### Determination of the biaxial strain in the (0001) plane yielding a specified volume per atom for BaPt5 (P6/mmm)

Calculations with r2SCAN in VASP 6.6.1 were used to find the biaxial strain in the (0001) plane at which BaPt5 (P6/mmm) attains a volume per atom of 19.251 Å³, within 0.030 Å³. Calculations can be performed only at the following settings: -1.5, -0.75, 0, +0.75 and +1.5 %.

At 0 %, the first calculation yielded 19.408 Å³.

The result up to this point was too high. This, together with the fact that stretching a crystal usually gives it more volume, led to −1.5 % being calculated next, and 19.065 Å³ was obtained.

A straight line through the last two runs reaches the target at about −0.69 %. The nearest available setting, −0.75 %, gave 19.236 Å³.

The target of 19.251 Å³ was thus met within the tolerance, and no further runs were made.